This workflow searches for the biaxial strain in the (001) plane that brings the minimum direct gap of AlAs (zinc blende) to 1.742 eV (tolerance 0.010 eV). Each run is a PBEsol calculation in FLEUR MaX-R8.1. Structural relaxation was carried out separately, using PBE, before the properties were calculated. Runs are possible at -1.5, -0.75, 0, +0.75 and +1.5 % and at no other setting.

At 0 %, the initial run yields 1.675 eV. Too low. A single run cannot indicate the direction of change, so we try +1.5 % next, which gives 1.464 eV. The last two runs, joined by a straight line, point to about -0.48 %. Running at the nearest available setting, -0.75 %, gives 1.710 eV. This moves towards the target without reaching it. Continuing in the same direction, -1.5 % gives 1.743 eV. That is within the tolerance of the target value, and no further runs are needed. Interpolated between runs, the exact value of 1.742 eV corresponds to about -1.477 %.